# Search over biaxial strain in its plane for a target band gap in BiSbSe3 (single layer)

Task: find the biaxial strain in its plane at which the band gap of BiSbSe3 (single layer) reaches 0.52 eV, within 0.01 eV. Calculations use LDA in GPAW 26.7.0. The search is confined to 0, +0.75, +1.5 and +2.25 %, since runs are possible at these settings only.

The first run, at +1.5 %, gives 0.45 eV. Below target. A run at +2.25 % is added to determine the direction and returns 0.37 eV. Fitting a straight line to the last two results puts the target near +0.84 %. A run at +0.75 %, the nearest available setting, yields 0.52 eV. This is within tolerance of the target, and the search ends.